Calculations with LDA in Quantum ESPRESSO serve to locate the pressure at which ZrC (rock salt) reaches a volume per atom of 12.281 Å³, within 0.040 Å³. Only the settings 0, 5, 10, 15 and 20 GPa were available for the runs.

Starting at 0 GPa, the calculation gives 12.498 Å³. So far the result is too high, and because pressure lowers the volume per atom, the search moves to 5 GPa. There the calculation gives 12.257 Å³. This is within the tolerance, and the search ends after two runs.